**The biaxial strain in the (0001) plane at which ScZnAlO4 (R3m) reaches a given strain normal to the plane**

The task is to find the biaxial strain in the (0001) plane at which ScZnAlO4 (R3m) has a strain normal to the plane of 1.670 %, within 0.200 %. The runs use rigid-ion Morse in LAMMPS. The set of possible settings is fixed. It consists of -1.5, -0.75, +0.75 and +1.5 %.

The search begins at -0.75 %, with a result of 0.780 %.

Because a crystal that is stretched in a plane usually gets thinner across it and the current value is too low, the next setting to try is -1.5 %. This yields 1.562 %.

The target was 1.670 %. This result is within the tolerance, so the search ends.